This search targets a band gap of 2.055 eV (within 0.020 eV) for C4S3Cl4 (P-1), varying the pressure. All runs use TASK in GPAW. Structural relaxation was done separately, with r2SCAN+D3(BJ). Runs can be performed at 0, 1.5, 3 and 4.5 GPa, but not at any intermediate setting.

Our first run is at 0 GPa and gives 2.308 eV. The first run used an end setting of the range and gave a value that is too high, so only settings on one side remain. We therefore continue with 3 GPa, which gives 2.001 eV.

With the target between the values at 0 GPa and 3 GPa, we run at 1.5 GPa and get 2.123 eV. The target of 2.055 eV lies between the results for 1.5 GPa and 3 GPa, which are neighbouring settings, but neither is within the tolerance. The closest is 3 GPa, with 2.001 eV. A straight line between the two results reaches the target at about 2.3 GPa.